This memo reports a search among 12 crystals of space group Cmc2_1 for one with a maximum zone-centre phonon frequency without LO shift of 544 cm⁻¹, to within 30 cm⁻¹. Candidates are calculated one after another with r2SCAN using the unnamed code.

Listed below is the mean atomic mass of each candidate, known in advance.

| candidate | mean atomic mass (u) |
|---|---|
| YTaO4 | 55.64 |
| Ga3AsN2 | 52.02 |
| MoP2 | 52.63 |
| VZn2N3 | 37.29 |
| Ag2SiTe3 | 104.44 |
| Mg2CdSeS2 | 50.69 |
| Si2N2O | 20.04 |
| Ag2GeTe3 | 111.86 |
| Sr2ZnAsP | 69.30 |
| CdHg2SeS2 | 109.45 |
| MgZrTiO5 | 30.42 |
| Ag2SnTe3 | 119.54 |

Earlier results for crystals of space group Cmc2_1 show that those with a higher mean atomic mass mostly have a lower maximum zone-centre phonon frequency without LO shift. This guides the choice of candidates.

Ag2SnTe3 was calculated first and gives 193 cm⁻¹. Since the result falls short, Sr2ZnAsP is chosen for its lower mean atomic mass of 69.30 u. Result: 260 cm⁻¹. Next, VZn2N3, picked for its lower mean atomic mass of 37.29 u because the last value was too low. It returns 835 cm⁻¹. The next choice follows a straight line through the last two results, which reaches the target at a mean atomic mass near 53.49 u. Nearest remaining is MoP2 (52.63 u), with 536 cm⁻¹. That matches the target of 544 cm⁻¹, and the search ends after four runs.